At which biaxial strain in the (0001) plane does the volume per atom of ScGe2SbTe5 (P3m1) reach 28.45 Å³, within 0.07 Å³? Calculations with rev-vdW-DF2 in Quantum ESPRESSO answer this. We are restricted to runs at -2, -1, 0, +1 and +2 %.

At 0 %, the first calculation gives 29.13 Å³.

It is known that stretching a crystal usually gives it more volume. Since the value so far is too high, this points the search toward -1 %, and that setting gives 28.78 Å³.

From a straight line through the two latest points, the target should be near -1.9 %. At -2 %, the nearest possible setting, we get 28.42 Å³.

No more runs are needed, since this result is within the tolerance of the target.

For reference, all runs from this solution are collected here in the order they were carried out.

| strain (%) | volume per atom (Å³) |
|---|---|
| 0 | 29.13 |
| -1 | 28.78 |
| -2 | 28.42 |